For BaAgRhAs2 (I-4m2), we look for the biaxial strain in the (001) plane at which the density of states near the Fermi level equals 0.833 states/eV per atom within a tolerance of 0.010 states/eV per atom. The answer is found by running PBE calculations in GPAW 26.7.0 at several settings. The settings available for runs are -3, -1.5, 0, +1.5 and +3 %, and each run uses exactly one of them.

At +1.5 %, the starting point, the calculation yields 0.661 states/eV per atom. The result is too low, but one run cannot show which way the setting should change, so the next calculation is done at +3 %. It gives 0.611 states/eV per atom.

A linear estimate from the last two runs places the target near -3.7 %, so the next run is made at the nearest available setting, -3 %. It yields 0.839 states/eV per atom. That result lies close enough to the target of 0.833 states/eV per atom, and no further runs were needed.